Finding the biaxial strain in the (111) plane that gives BaSnO3 (cubic perovskite) a chosen volume per atom

For BaSnO3 (cubic perovskite), the volume per atom should reach 13.87 Å³, within 0.03 Å³. The biaxial strain in the (111) plane needed is found with rigid-ion Morse in LAMMPS. The choice is limited to -3, -2, -1 and 0 %, since runs are possible only there.

The first result, at 0 %, is 14.04 Å³. The value so far is too high. Since stretching a crystal usually gives it more volume, the next setting is -2 %, which gives 13.66 Å³.

A straight line through the last two runs reaches the target at about -0.9 %. The nearest available setting, -1 %, gives 13.85 Å³. This is within the tolerance, so the search ends after three runs.